Aim: find the pressure at which the lattice parameter c of ZrSnPb2O6 (I4/m) reaches 8.1409 Å, within 0.0080 Å. Calculations with PBEsol in VASP 6.6.1 answer this. The available settings are 0, 4, 8 and 16 GPa. No other setting can be run.

Start at 0 GPa. The run gives 8.2930 Å. Result so far: too high. From physics, pressure usually shortens the lattice parameters. The search therefore continues with 8 GPa, which gives 8.2058 Å. The last two runs define a straight line. It meets the target near 14.0 GPa. The closest setting is 16 GPa, which gives 8.1355 Å. This matches 8.1409 Å within the tolerance. The search stops after three runs.